Among 13 crystals that contain selenium, the aim was to find one with a band gap of 2.712 eV within 0.100 eV. The band gap was calculated for one candidate at a time with mBJ in VASP. The geometries used here were taken from earlier relaxations with PBEsol. The mean atomic mass was already known for every candidate and is listed below.

| candidate | structure | mean atomic mass (u) |
|---|---|---|
| Sr3SeO2 | P-3m1 | 62.30 |
| Zn4TeSe3 | Cm | 78.25 |
| Hg2TeSe | P3m1 | 151.94 |
| MgPb3Se2S2 | Cm | 108.50 |
| ZnSe | wurtzite | 72.18 |
| Zn2HgTeSe2 | P3m1 | 102.82 |
| Al3InCd2Se8 | C2 | 75.17 |
| Pb2TeSe | P4/mmm | 155.24 |
| MnZnSe2 | Cm | 69.56 |
| ZnHgTeSe | Pmm2 | 118.14 |
| Na4SeS | P4/mmm | 33.83 |
| MgZn3Se4 | Pm | 67.04 |
| Zn3Hg2SeS4 | Imm2 | 80.45 |

The choice was guided by earlier results for crystals that contain selenium, in which a higher mean atomic mass mostly went with a smaller band gap.

The first candidate was Hg2TeSe, for which the band gap came out as 0.000 eV.

As the last result was too low, the search moved to a lower mean atomic mass and took Al3InCd2Se8 (75.17 u), giving 2.672 eV.

This crystal met the requirement, and the search ended after two runs.